So for Ga4TeSeS2 (single layer), we're looking for the biaxial strain in its plane where the film height comes out at 4.807 Å, within 0.007 Å. The runs are r2SCAN, done in VASP. The choices are 0, +1, +2 and +4 %. Those are the only settings we can run.

At 0 %, the result is 4.851 Å. That's our starting point. Too high at the extreme setting. So we can drop that end and look only the other way. +1 % is next. The result is 4.812 Å. That is close enough to 4.807 Å. The search is done after two runs.